At which share of As replaced by P does the lattice parameter a of Zn2AsBr (P2) reach 6.967 Å, within 0.006 Å? To answer this, we ran PBEsol calculations in VASP. Runs exist for 0, 33.3, 66.7 and 100 % and for no other settings.

Starting at 100 %, we get 6.885 Å. At the end of the range, the first run gave a value that is too low. That leaves settings on one side only. Next is 66.7 %, which gives 6.916 Å. Drawing a straight line through the last two results puts the target near 12 %. The nearest setting we can use is 0 %, with a result of 7.013 Å. The last two points, joined by a straight line, hit the target at about 32 %. At 33.3 %, the nearest setting on offer, the result is 6.965 Å. This lands within the tolerance around the target of 6.967 Å, so no further runs are needed.